## Finding the biaxial strain in the (001) plane that gives CaS (rock salt) a chosen density

Aim of this experiment: find the biaxial strain in the (001) plane that brings the density of CaS (rock salt) to 2.669 g/cm³ (tolerance 0.005 g/cm³). Method: PBE+D3(BJ), as implemented in GPAW. For this question, only the settings 0, +0.8, +1.6 and +2.4 % are open to us in the runs.

We start at +1.6 % and obtain 2.599 g/cm³. Known from physics: stretching a crystal usually lowers its density. With the current value too low, the search moves to 0 % and obtains 2.671 g/cm³.

The result is within the tolerance, which completes the search. In total we made two runs. For reference, interpolation between the runs gives about +0.044 % for exactly 2.669 g/cm³.